## Finding the strain along [111] under uniaxial stress that gives Al3Co (Cu3Au type) the wanted uniaxial stress

This entry tracks the search for the strain along [111] under uniaxial stress that brings the uniaxial stress of Al3Co (Cu3Au type) to 2.4 GPa, within 0.5 GPa, using MEAM calculations in LAMMPS 22 Jul 2025. Keep in mind that results exist only at -3, -1.5, +1.5 and +3 %.

At -1.5 %, the first result is -2.6 GPa. So far the result is too low. We know that more stretching needs more tensile stress, so the search moves to +1.5 %. That run gives 2.5 GPa.

This lands within the tolerance around the target of 2.4 GPa, so no further runs are needed. Between the runs, an interpolated estimate for exactly 2.4 GPa is about +1.44 %.